**Searching crystals that contain palladium for a target longitudinal speed of sound**

Can one of 8 crystals that contain palladium reach a longitudinal speed of sound of 5.848 km/s? A match within 0.070 km/s counts. We test candidates one after another with SevenNet-l3i5, run in SevenNet.

The mean atomic mass of every candidate is already known. The table lists it.

| candidate | structure | mean atomic mass (u) |
|---|---|---|
| PdP2 | C2/c | 56 |
| LiPd | CsCl type | 57 |
| Co3Ni7PdPt | Pmmm | 74 |
| FeCoNi3Pd3 | P-4m2 | 76 |
| Pd3PtGe4 | Pm | 101 |
| CoPdGe2 | P2_1 | 78 |
| FeCo2Pd | P2/m | 70 |
| Ni3PdSi4 | Pm | 49 |

For crystals that contain palladium, earlier results point one way. When the mean atomic mass is higher, the longitudinal speed of sound is mostly lower. That helps decide which candidate to try.

The search begins with CoPdGe2. The calculation gives 3.992 km/s.

To bring the value up, we need a lower mean atomic mass. Ni3PdSi4 has 49 u and gives 5.892 km/s.

This crystal is the one that was sought, and the search stops.